This search aims to find the biaxial strain in the (001) plane at which Ti2N (I4_1/amd) attains an in-plane stress of −7.8 GPa, to within 0.6 GPa, using GFN1-xTB calculations in tblite. Because the runs could be performed only at -3, -1.5, +1.5 and +3 %, the search for the wanted value is restricted to these settings.

The search opens with a run at −1.5 %, which gives −3.6 GPa. The value so far was too high. Because more stretching needs more tensile stress, the next run used −3 %, which gave −8.1 GPa. This meets the target of −7.8 GPa within the tolerance, and the search stops. By interpolation between the runs, the setting for exactly −7.8 GPa is about −2.90 %.